Search for a specified bulk modulus in crystals that contain scandium

Which of 13 crystals that contain scandium has a bulk modulus of 90 GPa, within 3 GPa? We answer this by calculating the bulk modulus of one candidate after another with HSE06 in the unnamed code. Earlier calculations provide the volume per atom of each candidate, listed as follows.

| candidate | structure | volume per atom (Å³) |
|---|---|---|
| Sc2InCu3O6 | C2/m | 13.124 |
| MgSc3O | Pm-3m | 17.931 |
| ScSiO | R-3m | 14.595 |
| Sc2TaNbO8 | P2 | 11.591 |
| La3ScO | Pm-3m | 26.990 |
| Mg2Sc6N | Fm-3m | 21.188 |
| Sc3CuO | Pm-3m | 16.321 |
| ScIn2Cu3O6 | C2/m | 13.444 |
| CuScO2 | R-3m | 12.783 |
| ScCo | CsCl type | 14.870 |
| Sc3ZnO | Pm-3m | 16.503 |
| MgScCu2 | Heusler | 16.489 |
| Y3ScO | Pm-3m | 23.299 |

Among crystals that contain scandium, a larger volume per atom mostly goes with a lower bulk modulus, according to earlier results. The search uses this trend.

1. Y3ScO is calculated first and gives a bulk modulus of 66 GPa.
2. The value is too low. We therefore turn to Mg2Sc6N, whose volume per atom is smaller at 21.188 Å³, and obtain 65 GPa.
3. The result for Mg2Sc6N does not follow the expected trend and moves away from the target. The volume per atom is therefore not the sole influence, and further candidates are calculated. To raise the result, we select MgSc3O, with a smaller volume per atom of 17.931 Å³. Its value is 91 GPa.

With a result matching 90 GPa, this crystal is the one sought, identified after three runs.